# Matching a required electron affinity within a set of films with (010) faces

From 11 films with (010) faces, a crystal is to be identified whose electron affinity is 3.55 eV, within 0.03 eV. The electron affinity is obtained one candidate at a time from PBE+D3(BJ) calculations in SIESTA 5.4.2. All calculations use crystal structures that had previously been relaxed with PBE. The values of band gap from earlier calculations are collected in the following table.

```
candidate	crystal structure	film	band gap (eV)
SiGeN2O(010)	Cm	6.0 Å	1.684
GaIn2Sb2As(010)	Cm	6.7 Å	0.414
Ga3AlAs4(010)	Cm	10.2 Å	0.905
AlGa2Sb2As(010)	Imm2	4.3 Å	1.176
GaInS3(010)	Cm	3.8 Å	2.365
ZnSiN2(010)	Pna2_1	6.3 Å	2.451
Al4SbAsP2(010)	Cm	4.1 Å	2.009
CuAgS(010)	Cmcm	13.7 Å	0.539
Ga2S3(010)	Cc	13.1 Å	1.782
In5As2P3(010)	Cm	8.6 Å	1.179
GaAlSb2(010)	Pmc2_1	15.2 Å	0.705
```

The choice is guided by earlier results for films with (010) faces: where the band gap is larger, the electron affinity mostly takes a smaller value.

For GaIn2Sb2As(010), the first candidate, the calculation gives 4.23 eV.

Since the value is too high, a candidate with a larger band gap is chosen, namely SiGeN2O(010) (1.684 eV). The calculation gives 4.75 eV.

The rule of thumb fails for SiGeN2O(010), whose result moved away from the target. The band gap is thus not decisive on its own, and further candidates are calculated. As the value exceeds the target, the next candidate should have a larger band gap. This is GaInS3(010), at 2.365 eV, which gives 3.57 eV.

The search is thus complete: this crystal meets the requirement within the tolerance.